Among 11 crystals of space group I-4, we search for a band gap of 2.872 eV, with a tolerance of 0.200 eV. The band gap is calculated for one candidate after another, with HSE06@PBE in GPAW 26.7.0. The crystal structures were relaxed with PBEsol before these calculations. The table below gives the known mean atomic mass of every candidate.

| candidate | mean atomic mass (u) |
|---|---|
| GaInCdTe4 | 115.34 |
| Zr5HfN8 | 53.33 |
| BaCdW2O8 | 62.12 |
| AlIn4SbP4 | 73.19 |
| LiAlGeO4 | 24.36 |
| AlGa4P5 | 46.07 |
| Al4SbAs2P | 51.31 |
| ZrSiGeSnO8 | 36.55 |
| Si4PbC5 | 37.96 |
| BaSrW2O8 | 60.05 |
| Al4GaAs5 | 55.23 |

Among crystals of space group I-4, a higher mean atomic mass mostly goes with a smaller band gap. This is known from earlier results. It guided my choice.

For AlGa4P5, the first candidate, we get 2.268 eV. Since the result is too low, we look for a lower mean atomic mass. Si4PbC5 has 37.96 u. Its result is 2.786 eV. It meets the target within the tolerance. The search needed two runs to find this crystal.